# Screening sheets that contain tin by electron affinity

Which of these 12 sheets that contain tin reaches an electron affinity of 4.63 eV, to within 0.10 eV? To find out, we run HSE06@PBE calculations in GPAW 26.7.0, one crystal after another. Before these calculations, the crystal structures had been relaxed with rev-vdW-DF2.

The table below lists the band gap of each candidate, taken from earlier calculations.

```
candidate           form  band gap (eV)
GeSnBi4Te8  single layer           1.04
Sn2PbO3         2 layers           2.12
SnPb2O3     single layer           3.22
GeSnO2      single layer           2.56
CdSnCl4         2 layers           3.85
BaSn2PbF8       2 layers           5.03
PtSn3Se8    single layer           1.45
GeSnTe2     single layer           1.06
CdSnP2S6    single layer           2.62
HfSnO3          2 layers           3.45
Sn2AsBr         2 layers           0.71
SnO             3 layers           2.63
```

For sheets that contain tin, earlier calculations suggest that as band gap rises, electron affinity tends to fall. The choice of the next candidate follows this trend.

First up is GeSnBi4Te8. The calculation gives an electron affinity of 4.08 eV.

Too low, so we pick a candidate with a smaller band gap. Sn2AsBr has 0.71 eV and gives 4.57 eV.

Since the value is within the tolerance, this is the crystal the search was meant to find.